# Screening crystals of space group P312 for a given maximum zone-centre phonon frequency without LO shift

Among 9 crystals of space group P312, we look for a maximum zone-centre phonon frequency without LO shift of 663.4 cm⁻¹, within 2.0 cm⁻¹. The maximum zone-centre phonon frequency without LO shift of each candidate is calculated in turn, with r2SCAN in the unnamed plane-wave code. The table below lists the mean nearest-neighbour distance of each candidate, taken from earlier calculations.

```
candidate  mean nearest-neighbour distance (Å)
SrMnSeO6                                  1.89
SrBiAsO6                                  1.96
SrMoTeO6                                  2.03
Ti3GeO8                                   1.77
SrBiSbO6                                  2.07
CaBiAsO6                                  1.94
SrMnTeO6                                  1.98
SrReTeO6                                  2.03
BaBiAsO6                                  1.98
```

For crystals of space group P312, earlier results give a useful rule: the mean nearest-neighbour distance and the maximum zone-centre phonon frequency without LO shift mostly move in opposite directions, so a larger mean nearest-neighbour distance points to a lower maximum zone-centre phonon frequency without LO shift. We let this guide the search.

We begin with SrMnSeO6, which gives 717.8 cm⁻¹. To bring the result down, we pick a crystal with a larger mean nearest-neighbour distance, namely SrBiAsO6 at 1.96 Å. The calculation gives 662.4 cm⁻¹. This crystal meets the target of 663.4 cm⁻¹ within the tolerance, so it is the one we were looking for. The search took two runs.